We determine the biaxial strain in the (0001) plane at which the mean nearest-neighbour distance of MgFeO3 (R-3) reaches 1.9109 Å to within 0.0020 Å, using PBE calculations in Quantum ESPRESSO 7.5. No settings other than -2, -1, 0, +1 and +2 % were included in the calculations.

The first calculation, at +1 %, gives 1.9290 Å. The present value is too high. Because stretching a crystal usually moves its atoms apart, the appropriate next setting is 0 %, and this yields 1.9189 Å.

The last two runs, joined by a straight line, indicate a setting of about -0.8 %. The nearest available choice is -1 %, returning 1.9095 Å. As this matches 1.9109 Å within the tolerance, the procedure is complete after three runs.

All calculations are summarised in the following table, in chronological order.

| strain (%) | mean nearest-neighbour distance (Å) |
|---|---|
| 1 | 1.9290 |
| 0 | 1.9189 |
| -1 | 1.9095 |